At which thickness of a film with (10-10) faces does InP (wurtzite) attain an ionisation energy of 5.199 eV, within a tolerance of 0.008 eV? Calculations with PBEsol in Quantum ESPRESSO 7.5 are used to answer this. Calculations are available only at the following settings: 3.6, 7.2, 10.8 and 14.4 Å.

At 10.8 Å, the starting point, the calculation returns 5.160 eV.

The result lies below the target. To establish which way the value moves, a further run is made at 3.6 Å. It yields 5.303 eV.

The target lies between the results at 3.6 Å and 10.8 Å, so the next run is made at 7.2 Å, between the two. It gives 5.199 eV.

As this lies within the tolerance, the search terminates here.

The table below lists each of the runs described above in the sequence in which they were carried out.

| thickness (Å) | ionisation energy (eV) |
|---|---|
| 10.8 | 5.160 |
| 3.6 | 5.303 |
| 7.2 | 5.199 |